### Determination of the strain along [1-100] under uniaxial stress at which Mg2GeSnO6 (R3) attains a target uniaxial stress

For Mg2GeSnO6 (R3), the strain along [1-100] under uniaxial stress giving a uniaxial stress of -4.2 GPa, with a tolerance of 0.4 GPa, was searched for. The calculations were carried out at the rigid-ion Morse level using LAMMPS 22 Jul 2025. For this search, computations are limited to the settings -1.6, -0.8, +0.8 and +1.6 %.

The starting point was +0.8 %, for which 2.0 GPa was found.

A value that is too high has been obtained up to this point. Since more stretching needs more tensile stress, the setting -1.6 % is selected next, and the result is -4.3 GPa.

The tolerance is met, and the search is concluded with two runs in total.

By interpolation between the runs, exactly -4.2 GPa would be reached at about -1.562 %.